Among 11 crystals that contain sulfur, we seek one with a minimum direct gap of 1.197 eV, allowing a deviation of 0.100 eV. Each candidate is calculated separately with HSE06@PBE, using GPAW 26.7.0. The calculations start from crystal structures that had previously been relaxed with r2SCAN. For every candidate, the mean atomic mass is known in advance and is listed in the following table.

```
candidate    structure  mean atomic mass (u)
ZnCd5SeS5           P2                 72.23
Cd2Bi2S4IBr         Cm                 97.78
Pb8Se5S3          Pmmm                134.29
Pb2SeS          P4/nmm                131.36
RbPt2S3           R-3m                 95.30
AlGaS3            C2/m                 38.58
ZnAlGaS4           I-4                 41.48
Ag3BiS3            R3c                 89.82
HfSO             P2_13                 75.52
LiTaS2        P6_3/mmc                 63.00
Mg3Cd3SeS5        P3m1                 54.12
```

Since earlier results for crystals that contain sulfur show that those with a higher mean atomic mass mostly have a smaller minimum direct gap, the mean atomic mass served as a guide in choosing the next candidate. Calculating HfSO first yields a minimum direct gap of 4.864 eV. To bring the value down, the search turns to Pb2SeS, which has a higher mean atomic mass of 131.36 u. Its result is 0.697 eV. To bring the value up, the search turns to Cd2Bi2S4IBr, which has a lower mean atomic mass of 97.78 u. Its result is 2.546 eV. The search therefore closed without finding a suitable crystal. Both the rule that guided it and the values obtained so far suggest a mean atomic mass between 97.78 u and 131.36 u, yet none of the candidates still untried lies within those bounds. The value for Pb2SeS, 0.697 eV, was the closest one reached.